The density of states at the Fermi level should be 0.307 states/eV per atom, within 0.010 states/eV per atom. Candidates: 12 crystals of space group P4/mmm, calculated in turn with LDA in GPAW 26.7.0.

Each candidate's volume per atom is already known from earlier calculations, as listed below.

| candidate | volume per atom (Å³) |
|---|---|
| Al2NiRu | 12.2 |
| Ga2IrRu | 13.3 |
| Al2CuRu | 12.7 |
| Al2PdRu | 13.3 |
| Ga2PtRu | 13.6 |
| Y6AlPbC2 | 22.1 |
| Y6SiPbC2 | 21.5 |
| Y6GaPbC2 | 21.8 |
| Al2CoRu | 12.0 |
| ZrNbN2 | 10.8 |
| MgCoNi2C | 10.3 |
| Ga2NiRu | 12.4 |

Earlier results for crystals of space group P4/mmm show that those with a larger volume per atom mostly have a lower density of states at the Fermi level. This guides the choice of the next candidate.

1. First candidate: ZrNbN2, density of states at the Fermi level 0.405 states/eV per atom.
2. The result is too high. Moving to a larger volume per atom, Ga2PtRu at 13.6 Å³ gives 0.258 states/eV per atom.
3. Linear estimate: target near volume per atom 12.7 Å³. Al2CuRu, at 12.7 Å³, is closest among those left and gives 0.310 states/eV per atom.

The result is close enough to 0.307 states/eV per atom, and the search ends with this crystal.